This search covers 10 crystals that contain indium. The goal is an effective electron mass of 0.51 mₑ within 0.02 mₑ, and candidates are calculated one after another using WC in GPAW. Before these calculations, all structures had been relaxed with PBEsol. The table below lists the band gap of each candidate, taken from earlier calculations.

\begin{tabular}{lr}
\hline
candidate & band gap (eV) \\
\hline
ScInCu2O4 (C2/m) & 1.2 \\
GaInP2N4O2 (P1) & 3.1 \\
In5AsP4 (I-4) & 0.3 \\
InPO4 (P3\_121) & 3.1 \\
YInO3 (R32) & 2.6 \\
AlGaIn2O6 (R3) & 2.1 \\
GaInO3 (C2/m) & 1.4 \\
InPN2O (Cm) & 2.3 \\
AlIn2As2P (P3m1) & 0.4 \\
GaIn2P3 (I-4m2) & 0.8 \\
\hline
\end{tabular}

For crystals that contain indium, previous results indicate that the effective electron mass mostly rises with the band gap: a larger band gap tends to mean a larger effective electron mass. The choice of candidate follows this trend.

1. Starting with AlIn2As2P, we obtain 0.04 mₑ.
2. Too low. We move to a crystal with a larger band gap, namely YInO3 (2.6 eV), which gives 0.32 mₑ.
3. Since the value is too low, the next choice is GaInP2N4O2, whose band gap of 3.1 eV is larger. It yields 0.51 mₑ.

This crystal falls within the tolerance of the target, so the search ends with it.